We looked for the biaxial strain in its plane at which LaBiS2O (single layer) has an electron affinity of 4.585 eV, to within 0.005 eV, using PBEsol in GPAW 26.7.0. All calculations started from structures that had been relaxed with PBE. Runs were only possible at 0, +1, +2 and +3 %.

The search began at 0 %. The result was 4.498 eV.

After the first run at the end of the range gave too low a value, the only settings left were on one side of it. We ran +2 % next. The result was 4.586 eV.

The value was within the tolerance, so we stopped after two runs.